### Finding the pressure that gives RbAgI2 (P-3m1) a chosen band gap

For RbAgI2 (P-3m1), the question is which pressure gives a band gap of 2.302 eV within 0.010 eV. It is answered with PBEsol calculations, run in Quantum ESPRESSO. Calculations can be run only at the settings 0, 1, 2, 3 and 4 GPa, so the answer has to be taken from among these values.

The result of the first run, at 0 GPa, is 2.089 eV.

The first run used a setting at one end of the available range, and its result was too low. Only settings on one side of it remain, so the next run uses 2 GPa, which gives 2.206 eV.

The last two results, joined by a straight line, reach the target at about 3.6 GPa. A run at 4 GPa, the nearest setting, gives 2.296 eV.

The target, 2.302 eV, is reached within the tolerance, so the search ends.